The hunt through crystals that contain gallium for a given minimum direct gap

The goal is a crystal with a minimum direct gap of 2.0 eV, within 0.1 eV, from a pool of 9 crystals that contain gallium. Calculations with PBE, run in VASP, check the candidates one by one. What is known in advance is the mean atomic mass of each candidate, given in the following table.

```
candidate  structure  mean atomic mass (u)
Ga4P3F3           C2                  42.9
Ga5InN6           Cm                  45.6
YSc2GaN4        P4mm                  38.1
GaAlSb2       Pmc2_1                  85.1
AlGa2BN4          Cm                  29.2
AlGaTlP3        Imm2                  65.7
AlGa2InO6      P-3m1                  37.7
NbGaO4          Cmmm                  37.8
AlGa2TlP4         Pm                  61.8
```

A pattern from earlier results for crystals that contain gallium helps here: those whose mean atomic mass is higher mostly have a minimum direct gap that is smaller.

1. The first candidate is AlGa2TlP4, with a minimum direct gap of 0.7 eV.
2. The result is too low. Aiming higher, we pick a candidate with a lower mean atomic mass, namely AlGa2InO6 with 37.7 u, and obtain 2.0 eV.

The value lies within the tolerance, which makes this crystal the answer to the search.